Using CP2K with LDA, I determine which of 15 crystals that contain oxygen has a band gap of 4.29 eV, to within 0.20 eV, by calculating one candidate after another. The table below lists the mean nearest-neighbour distance of each candidate, taken from earlier calculations.

| candidate | mean nearest-neighbour distance (Å) |
|---|---|
| Ti2N2O (I4/mmm) | 1.8653 |
| B2O3 (P3_121) | 1.3658 |
| In4O3 (P2_1/m) | 2.2353 |
| GaInO3 (R3c) | 1.9700 |
| Sc2O3 (R-3c) | 2.0389 |
| Ca3GeO (Pm-3m) | 2.5119 |
| CaIn2O4 (spinel) | 2.1916 |
| Al3BiO6 (R3) | 1.9105 |
| CdSn3O4 (C2/m) | 2.1696 |
| CaMgSiCO6 (R3) | 1.5716 |
| Cd2SiO4 (I4/mmm) | 1.9163 |
| YAgO2 (P6_3/mmc) | 2.0778 |
| CdGeBr2O2 (Pmm2) | 2.1652 |
| Zn2Al3GaO8 (Cm) | 1.8864 |
| Mg3Cd2O5 (Immm) | 2.1304 |

I guide the choice by a trend seen in earlier results for crystals that contain oxygen: those with a larger mean nearest-neighbour distance mostly have a smaller band gap.

Run 1: YAgO2, with a band gap of 2.59 eV. The value is below the target. I move to Ti2N2O, whose mean nearest-neighbour distance is smaller (1.8653 Å), and obtain 0.51 eV. With Ti2N2O, the value moved away from the target. This shows that the mean nearest-neighbour distance is not the only thing that counts. I continue. Since the result falls short of the target, I choose B2O3, with a smaller mean nearest-neighbour distance of 1.3658 Å. It yields 6.37 eV. The linear estimate points to a mean nearest-neighbour distance of about 1.5431 Å. I take CaMgSiCO6, whose mean nearest-neighbour distance of 1.5716 Å is nearest among the remaining ones, and get 4.25 eV. This crystal is the one I was looking for, so the search ends here.